At which biaxial strain in the (10-10) plane does the Fermi velocity of LiPd (WC type) equal 7.53 ×10⁵ m/s, within 0.02 ×10⁵ m/s? The question is answered by PBE calculations in CP2K 2026.2. Runs are restricted to the settings -1.5, 0, +1.5 and +3 %.

The search begins at +3 %, where the result is 7.18 ×10⁵ m/s. The value from the first run was too low, and that run already used an extreme setting. So the search can only go one way. 0 % comes next and gives 7.39 ×10⁵ m/s. A linear estimate from the last two runs places the target near -2.0 %. The closest available setting is -1.5 %, which gives 7.53 ×10⁵ m/s. As this is within the tolerance of the target value, no further runs were made. The search required three runs.

The following table gives all runs in order of execution.

| strain (%) | mean Fermi velocity (×10⁵ m/s) |
|---|---|
| 3 | 7.18 |
| 0 | 7.39 |
| -1.5 | 7.53 |